The aim is to find which of 12 crystals of space group P6_3/mmc has a density of 13.667 g/cm³, within 0.400 g/cm³. The density is calculated for one candidate at a time, with MACE-MPA-0 in MACE. The following table lists the mean atomic mass, which is known for every candidate.

```
candidate	mean atomic mass (u)
TlGeN2	76.26
ZrNi2Sn	81.83
HfMn2	96.12
Hf2RuC	117.52
GaInO3	46.51
SrSnO3	50.87
Na3As	35.97
AuSn	157.84
CoIrGe	107.93
ZrAl2	48.40
LiO	11.47
AlInO3	37.96
```

Within crystals of space group P6_3/mmc, earlier results show a trend. Those whose mean atomic mass is higher mostly have a density that is higher. This trend guides which candidate is taken next.

The first candidate is GaInO3. Its density comes out as 6.431 g/cm³.

A result that is too low calls for a higher mean atomic mass. The candidate CoIrGe has 107.93 u. It yields 13.686 g/cm³.

This crystal is therefore the one that was sought.